Setting the biaxial strain in the (001) plane for a given minimum direct gap of SnSiO4 (Cmmm)

The question is at which biaxial strain in the (001) plane the minimum direct gap of SnSiO4 (Cmmm) reaches 4.192 eV, within 0.030 eV. It is answered by r2SCANh calculations in the unnamed plane-wave code. All structures had been relaxed beforehand, with PBEsol. The runs are restricted to -3, -2, -1 and 0 %.

A starting run at 0 % yields 3.817 eV.

Too low a value was returned by the first run, made at an extreme setting. This left settings on a single side, of which -1 % was taken next. It gave 3.998 eV.

The linear estimate from the last two runs is about -2.1 %. At -2 %, the closest setting available, 4.182 eV is obtained.

The result lies close enough to the target, and no further runs are needed. In total, three runs were made.